Search over biaxial strain in the (0001) plane for the density of states near the Fermi level of Al2AsP (R-3m)

The question is which biaxial strain in the (0001) plane brings the density of states near the Fermi level of Al2AsP (R-3m) to 0.303 states/eV per atom, within 0.006 states/eV per atom. It is answered with r2SCAN in VASP 6.6.1. The crystal structures were relaxed with PBE before these calculations. Values are available at -1, 0, +1 and +2 %. Other settings have no entries.

We start at 0 %. This gives 0.284 states/eV per atom.

The result is below the target. A second run at +1 % shows the direction. It gives 0.315 states/eV per atom. No available setting works. 0 % gives a result on one side of 0.303 states/eV per atom and +1 % on the other. They are neighbours. Both miss the tolerance. The nearest result is 0.315 states/eV per atom, from +1 %. Interpolating between the two gives about +0.6 %.